Which of the crystals that contain copper has the wanted band gap

Among 16 crystals that contain copper, we search for a band gap of 4.333 eV, with a tolerance of 0.100 eV. The band gap is calculated for one candidate after another, with DD-RSH-CAM in VASP 6.6.1. The crystal structures were relaxed with r2SCAN before these calculations. The table below gives the known mean atomic mass of every candidate.

| candidate | structure | mean atomic mass (u) |
|---|---|---|
| Zn2AlCuTe4 | I-42m | 91.46 |
| AlGaCu2Te4 | I-4 | 91.77 |
| MgZnAlCuTe4 | I-4 | 86.33 |
| GaCuTe2 | I-42d | 97.12 |
| CuAu2PS4 | I-4 | 77.09 |
| Cu2ZnSnS4 | I-4 | 54.93 |
| Al3CuAs2Te2 | P-4m2 | 68.69 |
| Cu2ZnSnS4 | P-42c | 54.93 |
| CuAg2PS4 | I-4 | 54.81 |
| AlGaCu2Se2S2 | C2 | 55.73 |
| AlCuTe2 | I-42d | 86.43 |
| Na2CuPS4 | I-4 | 33.59 |
| Al3CuAs2S2 | P-4m2 | 44.81 |
| Cu2B2SeS3 | C2 | 40.48 |
| YCuO2 | P6_3/mmc | 46.11 |
| Mg2AlCuTe4 | I-42m | 81.19 |

Among crystals that contain copper, a higher mean atomic mass mostly goes with a smaller band gap. This is known from earlier results. It guided my choice. The first candidate is Cu2B2SeS3. Its band gap comes out as 2.932 eV. This is too low. So we pick a crystal with a lower mean atomic mass: Na2CuPS4, with 33.59 u. It gives 4.308 eV. This is within the tolerance of the target. So this is the crystal we were looking for.